**What share of P replaced by As gives MgSiP2 (I-42d) the band gap we are after**

The aim was a band gap of 1.766 eV for MgSiP2 (I-42d), within 0.009 eV, by adjusting the share of P replaced by As. All runs were HSE06@PBE calculations in GPAW 26.7.0. These calculations start from structures relaxed earlier with PBEsol. The set-up only allows runs at 0, 25, 50, 75 and 100 %, so I can't check any intermediate values.

A first calculation at 100 % came out at 1.744 eV. The opening run took the setting at one limit of the range and fell short. Every remaining candidate therefore lay on one side, and 75 % came next, giving 1.768 eV. That falls within the tolerance, so no further runs were needed.